### Search over biaxial strain in the (10-10) plane for a chosen in-plane stress in Al5InSb6 (P31m)

This section records a search for the biaxial strain in the (10-10) plane that brings the in-plane stress of Al5InSb6 (P31m) to 2.19 GPa, with a tolerance of 0.20 GPa. All runs use PBE in VASP. Calculations are available only at the following settings: -2.4, -1.2, +1.2 and +2.4 %.

The search begins at -2.4 %, which gives -2.38 GPa. As the result to date is too low, and because more stretching needs more tensile stress, the search moves to +1.2 %. This gives 1.16 GPa. A straight line through the last two runs reaches the target at about +2.2 %. The nearest available setting is +2.4 %, which gives 2.26 GPa. That is close enough to 2.19 GPa, and no further runs are made. In total three runs were needed.